The search covers 10 crystals that contain caesium. The target is a transverse speed of sound of 1.916 km/s with a tolerance of 0.030 km/s, and each candidate is calculated singly with LDA in VASP. The candidates and their known mean atomic masses are listed below.

| candidate | structure | mean atomic mass (u) |
|---|---|---|
| Cs2NaBiF6 | Fm-3m | 61.2 |
| CsBa2PI2 | P-6m2 | 115.4 |
| Cs2TeCl6 | Fm-3m | 67.3 |
| Cs2NaFeF6 | Fm-3m | 45.9 |
| CsK3Cl4 | Im-3m | 49.0 |
| CsCl | CsCl type | 84.2 |
| CsK2Cl3 | C2/m | 52.9 |
| Cs2NaScF6 | Fm-3m | 44.8 |
| CsBa2PCl2 | P-6m2 | 84.9 |
| Cs3KCl4 | Im-3m | 72.5 |

In crystals that contain caesium, the transverse speed of sound and the mean atomic mass have mostly varied in opposite directions in earlier results. The search relies on this tendency when choosing candidates. The calculation begins with CsCl and yields 1.791 km/s. The value falls short of the target, so the search moves to a lower mean atomic mass. The next candidate, Cs3KCl4, has 72.5 u. It yields 1.898 km/s. This crystal is therefore the one sought, and the search ends.